### Search over share of Te replaced by S for a target lattice parameter a of ZrTe (WC type)

Which share of Te replaced by S gives ZrTe (WC type) a lattice parameter a of 3.465 Å, within 0.020 Å? Runs with PET-MAD-S 1.6 in UPET settle it. Runs can be done only at 0, 33.3, 66.7 and 100 %.

At 33.3 %, the first result is 3.696 Å. Since one run cannot tell which way lowers the value, the next run is at 100 %, giving 3.472 Å. That meets the target 3.465 Å within the tolerance. Search complete after two runs.